Among 10 crystals of space group Cm, we look for one whose minimum direct gap equals 1.622 eV within 0.200 eV. GPAW 26.7.0 calculates the minimum direct gap at the HSE06@PBE level for one candidate at a time. These calculations use structures previously relaxed with LDA.

The mean atomic mass is known beforehand for each candidate:

\begin{tabular}{lr}
\hline
candidate & mean atomic mass (u) \\
\hline
Zn2HgSeS2 & 79.1 \\
NaLaZr2O6 & 44.0 \\
AlB5N6 & 13.8 \\
AlGa2InAs4 & 72.6 \\
ZnPb2SeS2 & 103.8 \\
Bi3SbTe5Se & 146.6 \\
AlGa2In2As5 & 77.1 \\
Ta2O5 & 63.1 \\
Zn2CdHg2Te5 & 128.2 \\
GaAlSb2 & 85.1 \\
\hline
\end{tabular}

The choice draws on earlier results for crystals of space group Cm: where the mean atomic mass is higher, the minimum direct gap is mostly smaller.

First, Bi3SbTe5Se yields 0.337 eV.

Too low. The next choice is ZnPb2SeS2, with a lower mean atomic mass of 103.8 u, and it returns 1.570 eV.

ZnPb2SeS2 returns 1.570 eV and meets the target, which closes the search after two runs.